Finding the pressure that sets the volume per atom of CdPbTe2 (P3m1)

This search looks for the pressure at which CdPbTe2 (P3m1) has a volume per atom of 37.46 Å³, within 0.10 Å³. Each run uses LDA in Quantum ESPRESSO 7.5. Runs are available only at 0, 0.5, 1, 1.5 and 2 GPa.

The search starts at 2 GPa. The result is 36.04 Å³. The last result was too low. The next setting was chosen on the side indicated by a known effect. That effect is that pressure lowers the volume per atom. With 1.5 GPa, the value is 36.51 Å³. From a straight line through the last two runs, the target lies at about 0.49 GPa. At 0.5 GPa, the nearest setting, the result is 37.53 Å³. The target of 37.46 Å³ is reached within the tolerance. The search ends here after three runs.